This section traces a search for the biaxial strain in the (001) plane at which the in-plane stress of Pt2SiGe (Pmc2_1) equals -4.17 GPa, within 0.70 GPa, based on r2SCAN calculations performed in VASP 6.6.1. No settings other than -3, -1.5, +1.5 and +3 % were considered in the runs.

A first calculation at +3 % gives a value of 6.74 GPa. The current value is too high, and the physics offers a clear guide here: more stretching needs more tensile stress. Following this, the search turns to +1.5 %, where the value is 3.41 GPa.

A straight line through the last two runs reaches the target at about -1.9 %. The nearest available setting is -1.5 %, which gives -3.98 GPa. The value falls within the tolerance, and the search stops here, having used three runs.